**Mg4SiGeO8 (P3m1): setting the effective hole mass by strain along [0001] under uniaxial stress**

The goal is the strain along [0001] under uniaxial stress at which Mg4SiGeO8 (P3m1) has an effective hole mass of 2.678 mₑ, to within 0.010 mₑ. Runs use rev-vdW-DF2 in CP2K. Structure relaxation was done earlier, with r2SCAN. Runs are only possible at the settings -1.6, -0.8, 0, +0.8 and +1.6 %.

At 0 %, the calculation gives 2.776 mₑ.
The result lies above the target. To find the direction, a second run at +1.6 % follows, giving 2.897 mₑ.
A straight line through the two latest runs hits the target near -1.30 %, so the next run is at -1.6 %. It gives 2.672 mₑ.
The result lies within the tolerance, and the search ends after three runs.